At which pressure does the band gap of SrHfSnPbO6 (Pmmm) reach 3.497 eV, within 0.008 eV? We answer this with PBE calculations in the unnamed code. The accessible settings are restricted to 0, 3, 6, 9 and 12 GPa.

We begin at 0 GPa and obtain 3.246 eV. An end setting was tried first, and its result fell below the target. Settings on one side are left, so 6 GPa is run next, yielding 3.457 eV. The step went the right way but not far enough, so 9 GPa follows. It gives 3.480 eV. From a straight line through the last two points, the target lies near 11.2 GPa. The run at 12 GPa, closest to it, yields 3.500 eV. This meets the target of 3.497 eV within tolerance, ending the search after four runs.